Calculations with r2SCAN in VASP 6.6.1 determine at which biaxial strain in the (0001) plane the Fermi velocity of AlWN2 (P3m1) comes to 2.36 ×10⁵ m/s within 0.01 ×10⁵ m/s. The available settings are limited to -1.2, 0, +1.2 and +2.4 %.

The search begins at 0 %, which gives 2.40 ×10⁵ m/s. The result lies above the target, so we probe +1.2 % to see which way the value moves. This run gives 2.36 ×10⁵ m/s. This satisfies the tolerance, and the search concludes.